At what pressure does the change in volume per atom of ZrC (rock salt) come to −2.0 %, within 0.3 %? The runs below, done with PBE in CP2K, answer this. I should say that runs are possible at 5, 10, 15 and 20 GPa and at nothing in between.

The first run was at 15 GPa, with a result of −5.7 %.

This is below the target, but a single run doesn't show which way to move. A second run at 20 GPa gave −7.2 %.

A straight line through the last two runs reaches the target at about 2.7 GPa. The nearest setting available is 5 GPa, which gave −2.1 %.

This result is close enough to −2.0 %, so no further runs are needed. The search took three runs in total.